Calculations with HSE06+D3 in VASP are used to find a pressure for FeC5O5 (C2/c). At that setting, the minimum direct gap should equal 4.868 eV within 0.005 eV. Calculations are available only at the following settings: 0, 0.5, 1 and 1.5 GPa.

A first calculation at 0 GPa yields 4.938 eV.

The value from the first run is too high. That run used the outermost setting, so nothing lies further in that direction. We therefore turn to 0.5 GPa, and obtain 4.895 eV.

A linear estimate from the last two results points to about 0.81 GPa. We take the closest setting, 1 GPa, and obtain 4.868 eV.

This is within the tolerance. No further run is needed.

The runs described so far are gathered in the table below, in their original order.

| pressure (GPa) | minimum direct gap (eV) |
|---|---|
| 0 | 4.938 |
| 0.5 | 4.895 |
| 1 | 4.868 |